The density of states near the Fermi level of GaFe3Bi (R-3m) is to be brought to 0.568 states/eV per atom, within 0.005 states/eV per atom, by choosing the biaxial strain in the (0001) plane. Each run is a PBEsol calculation in GPAW. The crystal structures had previously been relaxed with PBE. The available settings are -1.6, -0.8, 0, +0.8 and +1.6 %. Runs cannot be performed anywhere else.

We start at 0 % and obtain 0.598 states/eV per atom.

The value is above the target. With a single run the direction is unknown, so we try +0.8 %, which gives 0.625 states/eV per atom.

A straight line through the last two runs reaches the target at about −0.89 %. The nearest available setting is −0.8 %, which gives 0.571 states/eV per atom.

That lies within the tolerance, and the search is complete after three runs.